# A target effective hole mass among crystals of space group R3m

The question is which of 10 crystals of space group R3m has an effective hole mass of 0.5 mₑ, within 0.1 mₑ. I calculated the effective hole mass with WC in SIESTA, one candidate at a time. These are the minimum direct gap values from earlier calculations, one per candidate:

| candidate | minimum direct gap (eV) |
|---|---|
| Zn3GaInO6 | 1.095 |
| HfTiPb2O6 | 2.609 |
| Al5Sb2P3 | 0.585 |
| B5Sb4As | 0.857 |
| Si9Ge | 1.303 |
| Al7Sb2As2P3 | 0.678 |
| MgPbS2 | 1.717 |
| ZnAlPSe | 2.123 |
| Sc4In3N7 | 1.375 |
| AlGa6As3P4 | 0.964 |

What helps here is that, in earlier results for crystals of space group R3m, a larger minimum direct gap has mostly come with a larger effective hole mass. So the minimum direct gap can guide which one to check.

1. The first candidate is AlGa6As3P4, and its effective hole mass comes out at 0.2 mₑ.
2. Too low means going to a larger minimum direct gap. For MgPbS2 (minimum direct gap 1.717 eV) the result is 0.7 mₑ.
3. The linear estimate from the last two results is a minimum direct gap of about 1.416 eV. Sc4In3N7 comes closest among those left, with 1.375 eV, and gives 0.4 mₑ.

This one meets the target of 0.5 mₑ, so the search ends here after three runs.